Which of the crystals that contain carbon comes closest to a target maximum zone-centre phonon frequency without LO shift

To find a crystal among 11 crystals that contain carbon with a maximum zone-centre phonon frequency without LO shift of 1456.3 cm⁻¹ (within 30.0 cm⁻¹), I calculated candidates one at a time using PET-OMAD-S in UPET. Already known for every crystal is the mean atomic mass, given in the table below.

| candidate | structure | mean atomic mass (u) |
|---|---|---|
| Si3GeC4 | P3m1 | 25.62 |
| KBC7 | Amm2 | 14.89 |
| NbC | P6_3/mmc | 52.46 |
| NbSnC2 | R3m | 58.91 |
| Hf2TaVC2 | Cm | 102.15 |
| Mg2HgC3N6 | C2/m | 30.77 |
| Ti2Ta4WC7 | Cm | 77.68 |
| GeSnPb3C3 | R3m | 106.12 |
| TaV2RuCN3 | P3m1 | 54.74 |
| Sc2PC2 | I4/mmm | 28.98 |
| WMoC2 | P-3m1 | 75.95 |

The choice is guided by a trend seen in earlier results for crystals that contain carbon: a higher mean atomic mass mostly goes with a lower maximum zone-centre phonon frequency without LO shift.

First up is TaV2RuCN3, which gives 702.5 cm⁻¹.

To bring the value up, Si3GeC4 is next, as its mean atomic mass is lower (25.62 u). The result is 881.2 cm⁻¹.

With the last result too low, KBC7 follows (mean atomic mass 14.89 u, which is lower), and it gives 1475.1 cm⁻¹.

Close enough: this is the crystal that was wanted.